Using r2SCAN+D3(BJ) in the unnamed code, we search for the pressure at which the minimum direct gap of Y2TaN3O (Immm) lies within 0.01 eV of 0.38 eV. In this exercise the calculations can be carried out only at the settings 0, 5, 10 and 15 GPa, so the answer must be chosen from among these values.

At 10 GPa, the starting point, the result is 0.44 eV.

We are above the target and do not yet know the direction to move in, so we calculate at 5 GPa as well and get 0.50 eV.

If the last two results are joined by a straight line, the target falls at about 15.0 GPa. We calculate at 15 GPa, the available setting nearest to it, and get 0.38 eV.

The result lies within the tolerance, and the search for 0.38 eV is complete after three runs.

To close the exercise, the table below summarizes each run in the sequence in which it was made.

| pressure (GPa) | minimum direct gap (eV) |
|---|---|
| 10 | 0.44 |
| 5 | 0.50 |
| 15 | 0.38 |